### The pressure at which NbWSe2S2 (P-6m2) reaches the volume per atom I was after

For NbWSe2S2 (P-6m2), I searched for the pressure that sets its volume per atom to 18.55 Å³, within 0.03 Å³, using PBE+D3(BJ) in VASP 6.6.1. Only the following settings could be computed: 0, 0.5, 1, 1.5 and 2 GPa.

I started at 0 GPa and got 19.19 Å³. So far the value was too high. It is well established that pressure lowers the volume per atom, so the next setting to try was 0.5 GPa, and it gave 19.01 Å³. The linear estimate from the last two runs is about 1.78 GPa. The nearest setting I can use is 2 GPa, which gives 18.54 Å³. That meets the target: at 2 GPa, the value is 18.54 Å³, after three runs in total.

Here is the full record of those runs, in the order they were made.

| pressure (GPa) | volume per atom (Å³) |
|---|---|
| 0 | 19.19 |
| 0.5 | 19.01 |
| 2 | 18.54 |